# Search for the strain along [010] under uniaxial stress that gives Ga3InO6 (Cm) the wanted band gap

For Ga3InO6 (Cm), the strain along [010] under uniaxial stress was sought at which the calculated band gap equals 1.588 eV within 0.004 eV. All runs used PBE in Quantum ESPRESSO. Runs are restricted to 0, +0.75, +1.5 and +2.25 %.

A value of 1.671 eV is obtained in the first run, at 0 %. Here the opening run sat at a limit of the range and came out too high. The search therefore turns to the remaining side, where +0.75 % gives 1.651 eV. Still short of the target, the search continues further on at +1.5 %, where the result is 1.623 eV. The linear estimate based on the last two runs is about +2.44 %. Running at the nearest available setting, +2.25 %, yields 1.587 eV. This lies within the tolerance, so the search ends here.